ZnSiN2 (Pna2_1): the biaxial strain in the (001) plane is sought at which the minimum direct gap equals 3.697 eV within 0.004 eV. Runs use TPSS in Quantum ESPRESSO. The crystal structures were relaxed beforehand with r2SCAN. Runs are available only at -0.5, 0, +0.5 and +1 %.

The first run, at 0 %, gives 3.761 eV. The result exceeds the target, but one point does not fix the direction. Second run at +1 %: 3.698 eV. The target was 3.697 eV. This result is within tolerance, and the search stops here.